**Finding the biaxial strain in the (0001) plane that gives Zn2SeS (P3m1) a chosen minimum direct gap**

Which biaxial strain in the (0001) plane gives Zn2SeS (P3m1) a minimum direct gap of 1.344 eV, within 0.006 eV? Runs with PBE in VASP settle it. The search is limited to -4.5, -3, -1.5 and 0 %, as runs at other settings are not possible.

The first run, at 0 %, gives 1.385 eV. Starting at the extreme setting left a value that is too high. Every remaining setting lies on one side. The next run uses -3 % and gives 1.348 eV. This meets the target of 1.344 eV within the tolerance, and the search ends after two runs.